We look for the biaxial strain in the (0001) plane at which PtRh (R-3m) has a Fermi velocity of 4.347 ×10⁵ m/s. A result within 0.006 ×10⁵ m/s of this counts as a match. All runs use PBEsol in the unnamed code. Before we look for an answer, keep in mind that calculations can only be run at a fixed set of settings, namely -1.6, -0.8, 0, +0.8 and +1.6 %.

The first run, at 0 %, gives 4.329 ×10⁵ m/s. The result is lower than we want, but one run cannot tell us the direction to take. We therefore make a second run at -0.8 %, which gives 4.359 ×10⁵ m/s. The search stops here with no match. A straight line between the results for -0.8 % and 0 % reaches 4.347 ×10⁵ m/s at about -0.48 %, but those two neighbouring settings are the nearest we can use, and neither result is within the tolerance. The closer one is -0.8 %, at 4.359 ×10⁵ m/s.